Here is the search for a maximum atomic spin moment of 2.572 μB, within 0.100 μB, among 13 crystals that contain tungsten. The maximum atomic spin moment was calculated for one candidate at a time, with PBE in FLEUR MaX-R8.1. The crystal structures themselves come from an earlier relaxation with PBEsol. The table below gives the density of states near the Fermi level for each candidate, taken from earlier calculations.

\begin{tabular}{lr}
\hline
candidate & DOS within 0.2 eV of the Fermi level (states/eV per atom) \\
\hline
MnWMoB2 (Cmmm) & 0.47 \\
CoW (WC type) & 1.01 \\
Sr2CoWO6 (Fm-3m) & 0.44 \\
Al5NiW2 (P4/mmm) & 0.56 \\
CrWN2 (P-6m2) & 0.79 \\
MnW (CsCl type) & 1.50 \\
AlCu2W (Heusler) & 1.11 \\
MnW (Cmmm) & 0.85 \\
Mn3Zn4W (P4/mmm) & 0.54 \\
Co3W (P6\_3/mmc) & 0.74 \\
TiCo4W (F-43m) & 1.59 \\
VW2N3 (Immm) & 0.66 \\
VW4N5 (I4/m) & 0.53 \\
\hline
\end{tabular}

Earlier results for crystals that contain tungsten show that those with a higher density of states near the Fermi level mostly have a smaller maximum atomic spin moment, and I used that to guide the choice.

For Al5NiW2, the first candidate, the maximum atomic spin moment came out as 0.150 μB. Being below the target, this pointed towards a lower density of states near the Fermi level, so I took Sr2CoWO6 next, with a density of states near the Fermi level of 0.44 states/eV per atom, and got 2.621 μB. So this is the crystal in question, and the search ended after two runs.